We want the biaxial strain in the (10-10) plane at which Zr3Hf2C5 (R-3m) has a mean nearest-neighbour distance of 2.3278 Å, give or take 0.0020 Å. I used PBE in VASP 6.6.1 to find it. Any run would have to use one of -1, -0.5, 0, +0.5 and +1 %.

At 0 %, the first result is 2.3393 Å. The current value is too high. The relevant fact here is that stretching a crystal usually moves its atoms apart. Following it, the next setting is -1 %. That run gives 2.3229 Å. A linear estimate through the last two runs points to about -0.70 %. -0.5 % is the nearest setting available, and it gives 2.3311 Å. The target of 2.3278 Å lies between the results for -1 % and -0.5 %. These two are neighbouring settings. Neither result is within the tolerance. The closer one is -0.5 %, with 2.3311 Å. A straight line between the two results would reach the target at about -0.70 %.